# Locating the biaxial strain in the (0001) plane at which MnBi (NiAs type) reaches a target density

Search over biaxial strain in the (0001) plane for MnBi (NiAs type). Goal: density 9.83 g/cm³ ± 0.02 g/cm³. Each run uses PBEsol in GPAW 26.7.0. The available settings are limited to -1.2, 0, +1.2 and +2.4 %.

The first run, at 0 %, gives 10.13 g/cm³.

The last result was too high. Given that stretching a crystal usually lowers its density, +2.4 % is chosen next. It yields 9.84 g/cm³.

The result lies within tolerance. Total: two runs.